Searching crystals that contain barium for a target formation energy

This search asks which of 14 crystals that contain barium has a formation energy of -0.96 eV/atom, within 0.10 eV/atom. We calculate the formation energy with PBEsol in VASP, one candidate at a time. The following table lists the volume per atom for each candidate, taken from earlier calculations.

```
candidate             volume per atom (Å³)
BaCuPbO4 (I4mm)                      13.73
BaFe2BiP (I4mm)                      20.69
Ba2CuCl2O2 (I4/mmm)                  19.25
Ba3Pd6SbAs2P3 (Cm)                   21.36
Ba2Cu3As2O2 (I4/mmm)                 17.78
BaSnCl2O2 (P4mm)                     19.65
Ba4Se3O (Pm-3m)                      32.33
BaHfTiSnO6 (F-43m)                   13.10
BaCaSn2O6 (Amm2)                     13.62
Ba3Nb2SnO9 (P4/mmm)                  13.73
Ba2NbBiO6 (Pmm2)                     17.38
BaSrZrTiO6 (Pmmm)                    13.31
BaCaMg4As4 (P2/m)                    24.79
Ba3Sr3Zn2N6 (P-6)                    20.32
```

This trend holds for crystals that contain barium in earlier results: as the volume per atom gets larger, the formation energy mostly gets higher. It guides which candidate comes next.

BaSnCl2O2 comes first and gives a formation energy of -1.69 eV/atom.

To raise the value, the next candidate is BaCaMg4As4, with a larger volume per atom of 24.79 Å³. It gives -0.93 eV/atom.

With this result inside the tolerance, the search is complete.